Screening crystals that contain sodium for a specified density

This record addresses the following question: which of 14 crystals that contain sodium has a density of 5.7 g/cm³, within 0.2 g/cm³? The density is calculated for one candidate at a time with MACE-MPA-0 in MACE.

The mean atomic mass of each candidate is already known and is listed below.

```
candidate   structure  mean atomic mass (u)
BaNaTiBiO6      F-43m                    51
NaLaNi2O4        Amm2                    43
Na4PdPtAs4       C2/m                    69
NaMnAs         P4/nmm                    51
NaGaTeSe         P4mm                    75
NaAsF6            R-3                    26
Na3AlP2          Ibam                    26
NaIn        CsCl type                    69
Na2HCl           R-3m                    21
Na4Cl3F         Pm-3m                    27
Na2Bi2SeO3       Imm2                    74
Na6GeSe         P-6m2                    36
NaLu2AgO4       I-4m2                    68
NaLiSb2Se4     P2_1/m                    74
```

For crystals that contain sodium, earlier results indicate that mean atomic mass and density mostly rise together. Candidates with a higher mean atomic mass are therefore expected to have a higher density. For Na6GeSe, the first crystal calculated, the density is 2.2 g/cm³. Too low, so the search moves to a higher mean atomic mass. Na2Bi2SeO3, with 74 u, gives 5.7 g/cm³. As the result falls within the tolerance, this crystal is the one the search was for.